So we have 10 crystals that contain molybdenum to pick from. Target formation energy: -0.2101 eV/atom, tolerance 0.0400 eV/atom. Calculations are r2SCAN+D3(BJ)+SOC in the unnamed code, one crystal at a time. We already know the volume per atom of each candidate from earlier calculations. Here they are.

| candidate | volume per atom (Å³) |
|---|---|
| Ti2RuMoN2 (Imm2) | 11.432 |
| Ti2NbMoN2 (Imm2) | 12.429 |
| HfMoN2 (P-6m2) | 10.661 |
| ZrMoN2 (P-6m2) | 10.833 |
| Al2WMo5 (P-4m2) | 14.971 |
| W2Mo3 (I4/mmm) | 15.555 |
| Nb2Mo3 (I4/mmm) | 16.243 |
| TiMoN2 (P-6m2) | 9.595 |
| Ta2Mo3 (I4/mmm) | 16.216 |
| HfTi2MoN4 (Pmm2) | 10.009 |

In crystals that contain molybdenum, earlier results link the two. A larger volume per atom mostly means a higher formation energy. We let that steer the choice. First candidate: TiMoN2. Result: -1.1504 eV/atom. Too low. So next we want a larger volume per atom. That's Al2WMo5, at 14.971 Å³. It gives -0.2289 eV/atom. Good. This is the crystal we wanted.